# Finding a chosen electron affinity in one of the films with (111) faces

The task is to find a crystal with an electron affinity of 3.8 eV, within 0.1 eV, among 9 films with (111) faces. Calculations run one by one with LDA in CP2K.

Known band gaps from earlier calculations, listed by candidate:

| candidate | crystal structure | film | band gap (eV) |
|---|---|---|---|
| Na2Te(111) | antifluorite | 16.4 Å | 2.052 |
| Mg2C(111) | antifluorite | 18.8 Å | 1.177 |
| Ag2O(111) | Pn-3m | 8.1 Å | 0.544 |
| Ge(111) | diamond | 6.6 Å, H-capped | 0.894 |
| CaCl2(111) | fluorite | 7.6 Å | 5.047 |
| Ca3Cl2F4(111) | – | 9 Å, Cl at the surface | 5.541 |
| Ca3Br2F4(111) | – | 9 Å, Br at the surface | 4.303 |
| Si(111) | diamond | 15.7 Å, H-capped | 0.836 |
| CaF2(111) | – | 9 Å, F at the surface | 6.776 |

Known trend for films with (111) faces: as band gap rises, electron affinity mostly falls. The choice of candidates follows this.

The search starts with Ag2O(111), which gives 4.9 eV.

That is too high. Next comes a crystal with a larger band gap: Na2Te(111), at 2.052 eV. It gives 2.3 eV.

Linear estimate: band gap about 1.182 eV. Closest left: Mg2C(111), at 1.177 eV. Value: 1.7 eV.

Unexpected: Mg2C(111) ends up further from the target. The band gap is not the whole story. The search continues. Being below the target, this result points to a smaller band gap. Si(111), with 0.836 eV, was therefore calculated next and gives 3.8 eV.

Si(111) meets the target with 3.8 eV. The search took four runs.